# Locating a wanted longitudinal speed of sound among crystals that contain arsenic

Calculations with r2SCAN in the unnamed plane-wave code search 12 crystals that contain arsenic for a longitudinal speed of sound of 3.4 km/s, within 0.1 km/s, one candidate at a time. For each candidate, earlier calculations already provide the volume per atom. The following table summarises these values.

| candidate | volume per atom (Å³) |
|---|---|
| In4BiAs3 (P-43m) | 30.8 |
| AlInSbAs (P3m1) | 28.9 |
| Ga2In5As7 (R3m) | 26.9 |
| Ga6SbAsP4 (C222) | 21.9 |
| In2BiAs (P-4m2) | 33.3 |
| Ga3AsN2 (I-4m2) | 14.6 |
| Al2AsP (P-6m2) | 17.0 |
| Al6SbAsP4 (C222) | 22.2 |
| GaIn6As7 (R3) | 27.6 |
| In6SbAsP4 (C222) | 27.6 |
| In3AsN2 (I-4m2) | 19.2 |
| GaIn2AsP2 (Cm) | 24.6 |

Earlier results for crystals that contain arsenic show that those with a larger volume per atom mostly have a lower longitudinal speed of sound, and this guides the choice of the next candidate. First in line is Al2AsP, with a calculated longitudinal speed of sound of 6.3 km/s. Too high, so we pick a crystal with a larger volume per atom. The choice is In2BiAs, at 33.3 Å³, which gives 3.4 km/s. The search therefore ends with this crystal, after two runs.